## Volume per atom of CdTiO3 (Pna2_1) versus biaxial strain in the (010) plane: search for a target value

The volume per atom of CdTiO3 (Pna2_1) should reach 11.16 Å³, within 0.02 Å³. The biaxial strain in the (010) plane needed for this is found by PET-OMat-S calculations in UPET 0.3.1. Runs can be made at -2.25, -1.5, -0.75 and 0 % and at no other settings.

A first run at 0 % gives 11.50 Å³. As the value is too high and stretching a crystal usually gives it more volume, the next run uses −0.75 %. The result is 11.38 Å³. Fitting a straight line to the last two runs puts the target near −2.13 %. At −2.25 %, the nearest available setting, the result is 11.17 Å³. This lies within the tolerance, and the search is complete.